Goal: find which of 12 crystals that contain sulfur has an effective electron mass of 0.54 mₑ, within 0.01 mₑ. Candidates are calculated one at a time with LDA in PySCF 2.15.1. The crystal structures were relaxed beforehand with r2SCAN+D3(BJ). Earlier calculations give the following minimum direct gap for the candidates:

| candidate | minimum direct gap (eV) |
|---|---|
| Pt4SeS7 (P3m1) | 0.724 |
| Sb4Se3S3 (Pmc2_1) | 0.912 |
| Sn3Se4S2 (P-3m1) | 0.844 |
| ZrPtSe2S2 (Pm) | 0.655 |
| WMoSeS3 (P3m1) | 1.576 |
| WSeS (P6_3mc) | 1.694 |
| Sn3Se2S4 (P-1) | 1.093 |
| WMoTeS3 (Cm) | 1.247 |
| W4Se5S3 (P3m1) | 0.943 |
| WMoSe2S2 (Cm) | 1.305 |
| As3PS6 (Pm) | 0.542 |
| WSeS (P-3m1) | 1.693 |

The choice is guided by earlier results for crystals that contain sulfur: there, a larger minimum direct gap mostly means a larger effective electron mass.

We start with ZrPtSe2S2. Its effective electron mass comes out as 0.36 mₑ. Since the value is too low, we pick WMoSe2S2, whose minimum direct gap is larger at 1.305 eV. The result is 0.54 mₑ. This crystal fits the target within tolerance, so the search stops here.